**Matching a wanted density of states near the Fermi level within crystals that contain tantalum**

PBEsol calculations in Quantum ESPRESSO, one candidate at a time, seek a density of states near the Fermi level of 0.7 states/eV per atom (within 0.1 states/eV per atom) among 11 crystals that contain tantalum. Values of volume per atom for the candidates, taken from earlier calculations:

```json
[
  {"candidate": "TiTa2Mo2C5 (I4/mmm)", "volume per atom (Å³)": 10.411},
  {"candidate": "TiTaNbC3 (I4mm)", "volume per atom (Å³)": 10.648},
  {"candidate": "ScTaC2 (P6_3/mmc)", "volume per atom (Å³)": 11.423},
  {"candidate": "TaW (P2_1/m)", "volume per atom (Å³)": 16.477},
  {"candidate": "LaTaZn2N4 (I-4m2)", "volume per atom (Å³)": 12.902},
  {"candidate": "TiTaNb2 (Pmmm)", "volume per atom (Å³)": 17.196},
  {"candidate": "TaWCN (P-6m2)", "volume per atom (Å³)": 10.535},
  {"candidate": "TiTa2W2C5 (I4/mmm)", "volume per atom (Å³)": 10.437},
  {"candidate": "Ta2VN3 (R32)", "volume per atom (Å³)": 9.947},
  {"candidate": "TaNiSi (half-Heusler)", "volume per atom (Å³)": 14.707},
  {"candidate": "TaNbMoP3 (P3m1)", "volume per atom (Å³)": 15.018}
]
```

Earlier results for crystals that contain tantalum show that a larger volume per atom mostly goes with a higher density of states near the Fermi level. This guides the choice among the candidates.

TiTaNb2 comes first and gives 1.6 states/eV per atom.

The result is too high, so ScTaC2 follows, with a smaller volume per atom of 11.423 Å³. It yields 0.1 states/eV per atom.

A straight line through the last two points calls for a volume per atom of about 13.732 Å³. LaTaZn2N4, whose volume per atom is 12.902 Å³, comes nearest and gives 0.0 states/eV per atom.

With LaTaZn2N4, the result moves away from the target despite its volume per atom. The search proceeds. To bring the value up, TaW with a larger volume per atom (16.477 Å³) is calculated next: 0.7 states/eV per atom.

After four runs, TaW meets the target with 0.7 states/eV per atom.